### On the biaxial strain in the (10-10) plane required for a specified in-plane stress in PtS2 (CdI2 type)

Calculations with r2SCAN+D3(BJ) in the unnamed plane-wave code are used to find the biaxial strain in the (10-10) plane at which the in-plane stress of PtS2 (CdI2 type) matches -2.66 GPa, with a tolerance of 0.40 GPa. Runs were possible at -3, -1.5, +1.5 and +3 % only, and the discussion below is confined to these settings.

The first calculation, at -1.5 %, gives -1.83 GPa.

At -3 %, the calculation gives -3.81 GPa. This setting was selected because the preceding value was too high and because more stretching needs more tensile stress.

The results for the adjacent settings -3 % and -1.5 % bracket the target of -2.66 GPa, and no setting lies between them. Since neither result is within the tolerance, the search concludes without success. The best available setting is -1.5 %, which gives -1.83 GPa, while linear interpolation places the target at about -2.1 %.